Among 12 crystals that contain zinc, one with a band gap of 0.87 eV within 0.07 eV is sought. Candidates are calculated one after another using PW91 in GPAW 26.7.0. The calculations start from structures that had already been relaxed with LDA.

For each candidate, the mean atomic mass is available in advance:

```
candidate,structure,mean atomic mass (u)
Zn2GeS4,I-42m,47.38
Zn6TeSe5,R3,76.23
Sc2ZnSiO6,I4/m,27.94
ZnCdSe2,R3m,83.93
Zn2Cd2Te3Se,R3m,102.17
MgZnO2,Cmmm,30.42
Zn4CdSnO6,R3,49.05
ZnSnP2,I-42d,61.51
ZnSnP2,Aem2,61.51
ZnCdHgSe3,Imm2,102.55
Zn2GeSe2S2,Fmm2,60.78
ZnSiN2,R3m,30.37
```

Among crystals that contain zinc, a higher mean atomic mass has in earlier results mostly gone together with a smaller band gap, and the selection follows this relation.

ZnCdHgSe3 is taken first and gives 0.22 eV. The value lies below the target. The search therefore moves to Zn6TeSe5, with a lower mean atomic mass of 76.23 u, and obtains 1.34 eV. By a linear estimate, the target corresponds to a mean atomic mass of about 87.28 u. ZnCdSe2, whose mean atomic mass of 83.93 u is nearest among the remaining candidates, yields 0.84 eV. This crystal thus meets the target of 0.87 eV within the tolerance and ends the search after three runs.